This entry tracks the search for the biaxial strain in the (110) plane that brings the strain normal to the plane of Mg2NiAu (P4/mmm) to 0.760 %, within 0.100 %, using revPBE calculations in SIESTA 5.4.2. Keep in mind that results exist only at -1, -0.5, +0.5 and +1 %.

The search begins at +0.5 %, with a result of -0.729 %. The value so far is too low. Since a crystal that is stretched in a plane usually gets thinner across it, the next setting to try is -0.5 %, which gives 0.730 %. This lands within the tolerance around the target of 0.760 %, so no further runs are needed.